The share of Ge replaced by Pb required for a given lattice parameter a of GeSiC2 (P3m1)

For GeSiC2 (P3m1), the share of Ge replaced by Pb is sought at which the lattice parameter a equals 3.3762 Å, within 0.0100 Å. Calculations with PBE, carried out in GPAW 26.7.0, provide the answer. The available settings are restricted to 0, 33.3, 66.7 and 100 %, and no intermediate values can be computed.

At 0 %, the starting point, the result is 3.1771 Å.
A value that is too low at the extreme setting used first confines the search to one side. Accordingly, the next run is made at 33.3 % and gives 3.2536 Å.
A linear estimate from the last two results places the target near 87 %. The run is therefore made at 100 %, the closest setting available, and yields 3.4066 Å.
The target lies between the results at 33.3 % and 100 %, so the next run is at 66.7 %, between the two. It gives 3.3319 Å.
The target of 3.3762 Å lies between the results for the neighbouring settings 66.7 % and 100 %, but neither result is within the tolerance. The closer of the two is 100 %, with 3.4066 Å. A straight line between the two results reaches the target at about 86 %.

A complete list of the runs, arranged in the order in which they were made, is given below.

| share replaced (%) | a (Å) |
|---|---|
| 0 | 3.1771 |
| 33.3 | 3.2536 |
| 100 | 3.4066 |
| 66.7 | 3.3319 |